# Finding the strain along [110] under uniaxial stress that gives Ag (fcc) the wanted uniaxial stress

Goal: the strain along [110] under uniaxial stress that brings the uniaxial stress of Ag (fcc) to −1.8 GPa, within 0.3 GPa. Each run is a calculation with EAM in LAMMPS. The calculations can be set up at -3, -1.5, +1.5 and +3 %, and at no other settings.

Starting at +1.5 %, the calculation gives 1.3 GPa. So far the result is too high. It is known that more stretching needs more tensile stress. That points to −1.5 % as the next setting, and it gives −1.7 GPa. This meets the target of −1.8 GPa within the tolerance, which ends the search.